**What share of Be replaced by Zn gives BeCu (CsCl type) the bulk modulus we want?**

At which share of Be replaced by Zn does the bulk modulus of BeCu (CsCl type) reach 137.51 GPa, give or take 0.70 GPa? Calculations with PET-OMAD-S in UPET can answer that. The possible settings are 0, 33.3, 66.7 and 100 %. Runs at other values are not an option.

The search opens at 66.7 %, with a result of 130.68 GPa. The value is below the target, and it is not yet clear which way the setting should change. At 100 % the result is 122.56 GPa. A linear estimate from the last two runs points to about 39 %. The nearest setting we can use is 33.3 %, and it gives 134.67 GPa. That step went the right way but not far enough, so the next run is at 0 %, further on. It gives 137.43 GPa. That is close enough, and the search ends.